**Screening crystals that contain actinium by refractive index**

Among 8 crystals that contain actinium, which one has a refractive index of 2.04 (within 0.01)? We compute candidates singly with PBEsol in the unnamed plane-wave code. Earlier calculations supply the band gap for all candidates. We list them in the table below.

| candidate | structure | band gap (eV) |
|---|---|---|
| AcBr3 | P6_3/m | 3.966 |
| Ac4BrCl3O4 | I4mm | 4.156 |
| AcBrO | P4/nmm | 3.948 |
| Ac4Br3ClO4 | I4mm | 4.028 |
| AcClO | P4/nmm | 4.174 |
| Ac2PH2Br | P-3m1 | 1.320 |
| Ac2BrClO2 | P4mm | 4.106 |
| AcCl3 | P6_3/m | 4.942 |

Among crystals that contain actinium, a larger band gap mostly goes with a lower refractive index, according to earlier results. This guides our choice of candidates. A first calculation for Ac4Br3ClO4 yields 2.11. That is too high, so we take a crystal with a larger band gap: AcClO, with 4.174 eV. It gives 2.04. The result satisfies the target 2.04, so the search ends here. It takes two runs.